At which pressure does the band gap of BaTiO3 (Amm2) come to 3.23 eV, within 0.02 eV? Calculations with G0W0@PBE in ABINIT answer this. The geometries rest on a prior relaxation with PBEsol, a different method from the one used for the values. Runs are possible at 0, 2.5, 5 and 10 GPa only.

Starting at 0 GPa, the calculation gives 3.62 eV.

The first result, from a setting at the end of the range, lies above the target. The remaining settings all lie on one side, and the search picks 2.5 GPa from them. This run returns 3.50 eV.

A straight line through the last two runs reaches the target at about 8.1 GPa. The nearest available setting is 10 GPa, and it gives 3.22 eV.

This meets the target of 3.23 eV within the tolerance, so no further run follows.